Tuning the mean nearest-neighbour distance of InGaZnO4 (R3m) by strain along [11-20] under uniaxial stress

Which strain along [11-20] under uniaxial stress gives InGaZnO4 (R3m) a mean nearest-neighbour distance of 2.0106 Å, within 0.0005 Å? Runs with optPBE-vdW in VASP 6.6.1 settle it. Runs are possible only at the following settings: -4.5, -3, -1.5 and 0 %.

Starting at 0 % gives 2.0139 Å. So far the result is too high. Because stretching a crystal usually moves its atoms apart, the search moves to -3 %, which gives 2.0068 Å.

The last two results, joined by a straight line, hit the target at about -1.4 %. A run at -1.5 %, the nearest setting, gives 2.0103 Å. That result is close enough to 2.0106 Å. The search stops after three runs.